# Determination of the biaxial strain in its plane at which GaSe (single layer) attains a target mean nearest-neighbour distance

The aim was to find the biaxial strain in its plane for which the mean nearest-neighbour distance of GaSe (single layer) equals 2.455 Å to within 0.001 Å. To this end, PBEsol calculations were run with VASP 6.6.1. Only the settings -0.8, 0, +0.8 and +1.6 % can be used for the runs.

The starting point was 0 %, for which 2.445 Å was found. So far the result is too low. It is known that stretching a crystal usually moves its atoms apart. Accordingly, +0.8 % is chosen as the next setting, and 2.450 Å is obtained.

The last two results, joined by a straight line, place the target at about +1.60 %. At +1.6 %, the nearest setting available, 2.455 Å was obtained. This lies within the tolerance, and the search is ended.

All runs described above are listed in the table below in the order in which they were performed.

| strain (%) | mean nearest-neighbour distance (Å) |
|---|---|
| 0 | 2.445 |
| 0.8 | 2.450 |
| 1.6 | 2.455 |